Screening crystals that contain tin for a target longitudinal speed of sound

There are 11 crystals that contain tin. We need one with a longitudinal speed of sound of 3.4 km/s within 0.2 km/s. Each candidate is run separately with MACE-MPA-0 in MACE.

Earlier runs already give the mean nearest-neighbour distance for all candidates. See the table.

```
candidate      structure  mean nearest-neighbour distance (Å)
Ba2GeSnO6         P4/mmm                                 2.16
Ge4SnC              P2_1                                 2.19
SiSn6O8            F-43m                                 1.96
LaSn3         Cu3Au type                                 3.39
Ni4CuAg7Sn4           Pm                                 2.70
Zr3Sn2Pb5O15         R3m                                 2.14
Cu5AgSn2              Pm                                 2.66
HfCd2Cu4SnS8        Amm2                                 2.37
SiGeSn2O8           Pmmn                                 1.88
SiSn3O8              R-3                                 1.92
NiCuAuSn          Pmn2_1                                 2.69
```

Earlier results for crystals that contain tin show that a larger mean nearest-neighbour distance mostly goes with a lower longitudinal speed of sound. This guides the choice.

The first run is on Zr3Sn2Pb5O15. It gives 4.5 km/s. Too high, so we look for a larger mean nearest-neighbour distance. HfCd2Cu4SnS8 has 2.37 Å. It gives 4.2 km/s. Above target. Next candidate: Cu5AgSn2, whose mean nearest-neighbour distance is larger at 2.66 Å. Result: 3.8 km/s. The result is above target. We move to a larger mean nearest-neighbour distance and pick NiCuAuSn (2.69 Å). Result: 3.7 km/s. Too high. Next is a crystal with a larger mean nearest-neighbour distance: Ni4CuAg7Sn4, at 2.70 Å. It gives 3.4 km/s. This is the crystal in question, and the search is done.